Matching a target density among crystals that contain oxygen

Target: a density of 2.6 g/cm³, within 0.2 g/cm³. Candidates: 15 crystals that contain oxygen. Method: r2SCAN+D3(BJ)-ATM in the unnamed code, one calculation per candidate.

For every candidate, the mean atomic mass is known in advance, as the table shows.

```
candidate                  mean atomic mass (u)
Ca3GeO (Pm-3m)                            41.77
TiO2 (rutile)                             26.62
BaTiO3 (Amm2)                             46.64
SnO2 (fluorite)                           50.24
BaZrO3 (cubic perovskite)                 55.31
La2ScInO6 (P2_1/c)                        53.36
BaTiO3 (R3m)                              46.64
CeO2 (fluorite)                           57.37
Ca6SiGeO2 (P4/mmm)                        37.32
SiO2 (P3_221)                             20.03
AlAgO2 (P6_3/mmc)                         41.71
TiSnO4 (I4_1md)                           38.43
CeSnO4 (P4/mmm)                           53.80
TiO2 (I4_1/amd)                           26.62
Ca3SiO (Pm-3m)                            32.86
```

Earlier results for crystals that contain oxygen show that those with a higher mean atomic mass mostly have a higher density, which helps guide the choice.

The first candidate is TiO2 (rutile), with a density of 4.3 g/cm³. That is too high, so a crystal with a lower mean atomic mass is next: SiO2, whose mean atomic mass is 20.03 u. It gives 2.7 g/cm³. This crystal fits the target, and the search ends here.